Which of the 13 crystals that contain nitrogen has an estimated Vickers hardness of 4.2 GPa? A result within 0.4 GPa is accepted, and the estimated Vickers hardness is obtained for each candidate separately from SevenNet-0 calculations in SevenNet. Earlier calculations provide the volume per atom for every candidate, as given in the following table.

| candidate | structure | volume per atom (Å³) |
|---|---|---|
| InN | zinc blende | 16.2 |
| AlGa9In2N12 | Cm | 12.3 |
| Al3GaIn2P3N3 | Cm | 17.1 |
| Si3Sn3N8 | C2 | 12.5 |
| Si3Ge2SnN8 | C2 | 11.3 |
| Sn3N4 | P6_3/m | 17.4 |
| Si3Ge3N8 | R3 | 10.6 |
| Ge3Sn3N8 | Cc | 14.9 |
| Al5GaAs2N4 | P31m | 14.5 |
| AlC2N | P222_1 | 8.2 |
| GaInAsN | P3m1 | 20.0 |
| AlGaInN3 | Cc | 12.6 |
| In3AsPN | Imm2 | 23.5 |

The selection is guided by earlier results for crystals that contain nitrogen, in which a larger volume per atom mostly accompanies a lower estimated Vickers hardness.

Ge3Sn3N8 is calculated first. The result is 8.0 GPa.

A value above the target calls for a crystal with a larger volume per atom. The choice falls on Al3GaIn2P3N3 (17.1 Å³), which yields 4.4 GPa.

This crystal is therefore the one sought, and the search is ended.